This search covers 13 crystals that contain aluminium, and the aim is a maximum zone-centre phonon frequency without LO shift of 825 cm⁻¹ within 20 cm⁻¹. Candidates are calculated one by one with PBEsol in Quantum ESPRESSO 7.5.

Each candidate's mean atomic mass, known beforehand, appears in the table below.

```json
[
  {"candidate": "LiAlGeO4", "structure": "I-4", "mean atomic mass (u)": 24.36},
  {"candidate": "AlGa2Sb3", "structure": "I-4m2", "mean atomic mass (u)": 88.62},
  {"candidate": "YSc2Al3N6", "structure": "C2/m", "mean atomic mass (u)": 28.65},
  {"candidate": "CaAl2S4", "structure": "I-4", "mean atomic mass (u)": 31.75},
  {"candidate": "AlGa2As2P", "structure": "Imm2", "mean atomic mass (u)": 57.87},
  {"candidate": "Al5AsP4", "structure": "I-4", "mean atomic mass (u)": 33.37},
  {"candidate": "MnAl3", "structure": "Cu3Au type", "mean atomic mass (u)": 33.97},
  {"candidate": "AlGa3O6", "structure": "R3", "mean atomic mass (u)": 33.21},
  {"candidate": "ScAl2InO6", "structure": "R3", "mean atomic mass (u)": 30.97},
  {"candidate": "Al2AsP", "structure": "I-42d", "mean atomic mass (u)": 39.96},
  {"candidate": "AlIn2As3", "structure": "P-3m1", "mean atomic mass (u)": 80.23},
  {"candidate": "GaAl3As4", "structure": "P-43m", "mean atomic mass (u)": 56.29},
  {"candidate": "NbAlO4", "structure": "P2_12_12", "mean atomic mass (u)": 30.65}
]
```

For crystals that contain aluminium, earlier results point to a link: a higher mean atomic mass usually comes with a lower maximum zone-centre phonon frequency without LO shift. The search uses this as a guide.

Starting with YSc2Al3N6, the calculation gives 697 cm⁻¹. Since the result is below the target, the next candidate has a lower mean atomic mass. The choice is LiAlGeO4 (24.36 u), which gives 814 cm⁻¹. With this result, the crystal sought has been found.